**Share of Te replaced by S as a means of setting the band gap of Zn2TeSe (P2)**

This study seeks the share of Te replaced by S that brings the band gap of Zn2TeSe (P2) to 0.425 eV, within 0.002 eV, by means of PBEsol calculations with VASP. Runs could be performed exclusively at 0, 33.3, 66.7 and 100 %, and no intermediate settings were considered.

We begin at 66.7 %, which gives 0.475 eV. The value lies above the target. To establish the direction of change, a second run at 100 % is made, giving 1.068 eV. The direction proved wrong. A run at 33.3 %, on the opposite side, gives 0.425 eV. This falls within the tolerance, and the search is accordingly concluded.